Using CP2K with PBEsol, we search for the share of Al replaced by Ga at which the effective electron mass of Al2O3 (C2/m) comes to 0.264 mₑ within 0.007 mₑ. We can run calculations at 0, 25, 50, 75 and 100 %, and at no other settings.

A first calculation at 0 % yields 0.368 mₑ. Next came 50 %, which gave 0.312 mₑ. It was chosen because the first run, made at the outermost setting, had produced a value that was too high, leaving only the settings on one side. A linear estimate from the last two results puts the target near 93 %. We therefore run at 100 %, the closest available setting, and obtain 0.222 mₑ. From a linear estimate based on the last two runs, the target lies at about 77 %. Running at 75 %, the nearest available setting, yields 0.264 mₑ. That is within the tolerance, so the search stops here.

All runs mentioned above appear in the table below, arranged in the order in which they were performed.

| share replaced (%) | electron mass (mₑ) |
|---|---|
| 0 | 0.368 |
| 50 | 0.312 |
| 100 | 0.222 |
| 75 | 0.264 |